Selection of a crystal with a target band gap from crystals that contain magnesium

The question addressed here is which of 13 crystals that contain magnesium has a band gap of 0.66 eV, within 0.10 eV. The band gap is calculated with PBE in SIESTA 5.4.2, one candidate at a time.

The table below gives, for each candidate, the formation energy from earlier calculations.

```
candidate	formation energy (eV/atom)
MgZn2CdO4 (P3m1)	-1.6573
MgZn2O3 (Immm)	-1.8534
MgVPI (P4/mmm)	-0.1320
Mg8ZnCdO10 (P2/m)	-2.4439
MgPd3 (I4/mmm)	-0.4913
MgMn2B2 (Cmmm)	-0.3045
MgZn2CuO4 (P-42m)	-1.4205
Mg4SiGeO8 (F-43m)	-2.5027
MgO (rock salt)	-2.7670
Li2Mg2Pb2O5 (P-3m1)	-1.7169
Ba2Li2Mg2O5 (P-3m1)	-2.2286
Mg3Au (P6_3/mmc)	-0.3596
MgNiO2 (Fd-3m)	-1.7236
```

Earlier results for crystals that contain magnesium show that those with a higher formation energy mostly have a smaller band gap. This guides the choice of candidates.

The first crystal calculated is MgMn2B2, with the result 0.00 eV. The result lies below the target. Moving to a lower formation energy, the next candidate is MgPd3, at −0.4913 eV/atom, and it gives 0.00 eV. Since the value is too low, a candidate with a lower formation energy follows, namely MgZn2CuO4 with −1.4205 eV/atom. The calculation gives 0.00 eV. This is too low, so a crystal with a lower formation energy is taken next: MgZn2O3, whose formation energy is −1.8534 eV/atom. It gives 1.65 eV. A straight line through the last two results puts the target at a formation energy of about −1.5937 eV/atom. Of those left, MgZn2CdO4 comes nearest (−1.6573 eV/atom), and it gives 0.61 eV. This crystal is the one looked for, and no further candidates need to be examined.